Calculations with MACE-MPA-0 in MACE are carried out on 8 crystals that contain palladium, one at a time, to find one with a maximum zone-centre phonon frequency without LO shift of 279.53 cm⁻¹, within 5.00 cm⁻¹. Values of the volume per atom from earlier calculations are available for each candidate and are shown in the table below.

```
candidate,volume per atom (Å³)
Ga2AuPd (Heusler),16.45
ZnCo3Ni3Pd (P4mm),11.90
Lu4MgZnPd2 (R-3m),21.75
PdPtRu2Si4 (Pm),14.41
Co3Pd (Pmmm),12.24
InAgAuPd (F-43m),18.06
Pd2SiGe (Pmm2),14.98
Mn6PdIr (P-6m2),12.50
```

Earlier results for crystals that contain palladium show that those with a larger volume per atom mostly have a lower maximum zone-centre phonon frequency without LO shift. This relation is used to guide the choice of candidates.

Starting with PdPtRu2Si4, the result obtained is 375.45 cm⁻¹.

This is too high, so a crystal with a larger volume per atom is chosen next: InAgAuPd, with a volume per atom of 18.06 Å³. It gives 139.55 cm⁻¹.

The straight line through the two latest results reaches the target at a volume per atom near 15.89 Å³. Ga2AuPd, whose volume per atom of 16.45 Å³ is the closest among those left, gives 132.62 cm⁻¹.

The result for Ga2AuPd moved away from the target, contrary to the rule of thumb, which shows that the volume per atom is not the only factor. The search continues. As the result is too low, a candidate with a smaller volume per atom is taken next. For Pd2SiGe (14.98 Å³), the calculation gives 276.81 cm⁻¹.

With this result the search is complete after four runs. The crystal matches 279.53 cm⁻¹ within the tolerance.